**Tuning the strain normal to the plane of ZrTiN2 (Cmmm) through the biaxial strain in the (010) plane**

The strain normal to the plane of ZrTiN2 (Cmmm) depends on the biaxial strain in the (010) plane. We look for the biaxial strain in the (010) plane that gives -0.37 %, within 0.07 %. For this we run PET-MAD-S 1.6 calculations in UPET. Only a fixed set of settings is available. These are -1, -0.5, +0.5 and +1 %.

At -1 %, the first run gives 0.66 %. The last result was too high. The next step follows from the fact that a crystal that is stretched in a plane usually gets thinner across it. We therefore try +0.5 %. The run gives -0.34 %. The value lies within the tolerance. We stop after two runs.